For Pd (fcc), we search for the share of Pd replaced by Rh that gives a lattice parameter a of 3.914 Å within 0.006 Å, using PBE in Quantum ESPRESSO. Runs exist only at the following settings: 0, 25, 50, 75 and 100 %.

At 100 %, the first calculation yields 3.832 Å.

The search opens at the extreme setting, and the result falls short of the target. Settings on one side are all that is left, and the next run, at 75 %, yields 3.862 Å.

From a linear estimate through the last two points, the target lies near 32 %. We take 25 %, the nearest setting, and get 3.916 Å.

This value falls within the tolerance of the target, so the search ends here after three runs.

Here, in chronological order, are all the runs covered above.

```
share replaced (%)  a (Å)
100                 3.832
75                  3.862
25                  3.916
```